In this exercise, the biaxial strain in the (110) plane is varied until the volume per atom of Ba2CaWO6 (I4/m) equals 14.41 Å³ within 0.04 Å³. The values are calculated with PET-OMAD-S using UPET. Runs may be carried out at -1.2, 0, +1.2 and +2.4 %, and at no other settings.

The calculation at 0 %, our starting point, gives 14.63 Å³.
Because stretching a crystal usually gives it more volume, a result that is too high tells us on which side of the current setting to look. The next run uses -1.2 % and yields 14.39 Å³.
The result is within the tolerance, so the target of 14.41 Å³ is met and no further runs are needed.
An interpolation between the runs places the exact value 14.41 Å³ at roughly -1.10 %.